We determine, with PBEsol calculations in Quantum ESPRESSO 7.5, the pressure that brings the band gap of ZnSO4 (F-43m) to 4.685 eV within 0.030 eV. Calculations are available only at 0, 1.5, 3, 4.5 and 6 GPa.

The search begins at 0 GPa, with a result of 4.504 eV.

The value from the first run, at the end of the range, is too low. The search therefore continues on the one remaining side with 3 GPa, which yields 4.837 eV.

A linear estimate from the last two runs places the target near 1.6 GPa. The closest setting that can be run is 1.5 GPa, and it gives 4.681 eV.

The target value 4.685 eV is reached within the tolerance, which ends the search.

The complete sequence of runs described above is given in the following table.

| pressure (GPa) | band gap (eV) |
|---|---|
| 0 | 4.504 |
| 3 | 4.837 |
| 1.5 | 4.681 |